Screening crystals of space group Pmm2 by minimum direct gap

Of 10 crystals of space group Pmm2, I want the one whose minimum direct gap is 3.05 eV, within 0.06 eV. Calculations with PBE in VASP 6.6.1 are done for one candidate at a time.

The following table shows the mean nearest-neighbour distance of the candidates, as obtained in earlier calculations.

```
candidate   mean nearest-neighbour distance (Å)
Al3InAsP3                                2.4281
Zr3HfS8                                  2.5452
ScTaSn2O6                                2.0092
SrHgPBr                                  2.8051
MgHgTeSe                                 2.6998
AlIn3P4                                  2.4797
Al6AsP5                                  2.3906
Zn3CdTeSe3                               2.5481
BaMgTi2O6                                1.9650
BaTiH2Se2                                2.2556
```

The choice is guided by earlier results for crystals of space group Pmm2. In these, crystals with a larger mean nearest-neighbour distance mostly have a smaller minimum direct gap.

First candidate: Zn3CdTeSe3, with a minimum direct gap of 0.70 eV. Too low, so I pick BaMgTi2O6, whose mean nearest-neighbour distance is smaller at 1.9650 Å. Its result is 3.02 eV. The search is complete after two runs, since this crystal is the one that was looked for.